# Picking one of the crystals of space group R-3m by its Debye temperature

Which of 10 crystals of space group R-3m has a Debye temperature of 569.0 K, within 20.0 K? The Debye temperature is calculated with SevenNet-l3i5 in SevenNet, one candidate at a time.

Earlier calculations give the following values of volume per atom for the candidates.

```
candidate,volume per atom (Å³)
Zr4TiO10,10.990
MgPtO2,11.789
Co2Cu3,11.511
RbBiF4,18.888
Pd3Bi2O2,18.986
KBiF4,17.718
MnNiTe2,19.774
CsBiF4,20.358
Mg2Al3GaO8,10.005
Sc2GeTe2Se2,29.786
```

The choice is guided by a trend seen earlier for crystals of space group R-3m. Those with a larger volume per atom mostly show a lower Debye temperature.

For KBiF4, the first candidate, the result is 257.2 K. Below the target. Next is Zr4TiO10, with a volume per atom of 10.990 Å³, which is smaller. The calculation gives 578.7 K. So this crystal meets the target 569.0 K, and no further candidates need to be checked.